Which of 13 crystals that contain iridium has a mean nearest-neighbour distance of 2.33 Å, within 0.03 Å? Candidates are calculated one at a time with PET-OMat-S in UPET. Known values of mean atomic mass for each candidate are given in the table.

| candidate | structure | mean atomic mass (u) |
|---|---|---|
| IrMoSi | half-Heusler | 105.42 |
| IrRu2WO8 | P2/m | 58.85 |
| IrSi | P2_13 | 110.15 |
| PtIr3Si4 | P4mm | 110.51 |
| NbIr2MoO8 | Pm | 58.44 |
| Cu2AgIr | P2/m | 106.80 |
| Co2PtIr | C2/m | 126.29 |
| BaIr2B2 | I4/mmm | 108.68 |
| NiIrGe | P4/nmm | 107.85 |
| CoIrSi4 | P4/mmm | 60.58 |
| NiIrSi | P-62m | 93.00 |
| PtIrMo6 | Pm-3 | 120.38 |
| ZrIr2 | cubic Laves | 158.55 |

For crystals that contain iridium, earlier results indicate that the mean nearest-neighbour distance is mostly larger when the mean atomic mass is higher. This rule guided the next choice.

The search begins with ZrIr2, which gives 2.78 Å.

Since the value is too high, the next candidate should have a lower mean atomic mass. IrMoSi (105.42 u) is chosen and gives 2.54 Å.

A straight line through the last two results puts the target at a mean atomic mass of about 58.93 u. Of the candidates left, IrRu2WO8 comes nearest, with 58.85 u, and it gives 1.97 Å.

From the last two results, a linear estimate gives roughly 88.26 u for the mean atomic mass. The candidate left that comes nearest is NiIrSi (93.00 u). It gives 2.32 Å.

This crystal is therefore the one that was looked for.